Picking one of the crystals of space group R3 that contain oxygen by its minimum direct gap

The aim is to find, among 9 crystals of space group R3 that contain oxygen, one with a minimum direct gap of 1.06 eV, to within 0.09 eV. Candidates are calculated one after another with LDA, using CP2K. These values rest on structures relaxed earlier with PBE.

The mean atomic mass of each candidate is already known and is listed below.

| candidate | mean atomic mass (u) |
|---|---|
| Cd2GeSnO6 | 51 |
| AlNi2SbO6 | 36 |
| ScGaBi2O6 | 63 |
| ScAl3O6 | 22 |
| ScIn3O6 | 49 |
| AlGa3O6 | 33 |
| AlIn3O6 | 47 |
| ScGa3O6 | 35 |
| Sc2AlInO6 | 33 |

The choice is guided by a trend seen earlier for crystals of space group R3 that contain oxygen. Those with a higher mean atomic mass mostly show a smaller minimum direct gap. The first candidate is AlIn3O6, with a minimum direct gap of 1.51 eV. That is above the target, so the next candidate has a higher mean atomic mass: Cd2GeSnO6, at 51 u. It gives 1.00 eV. This crystal is the one that was looked for, so the search stops here.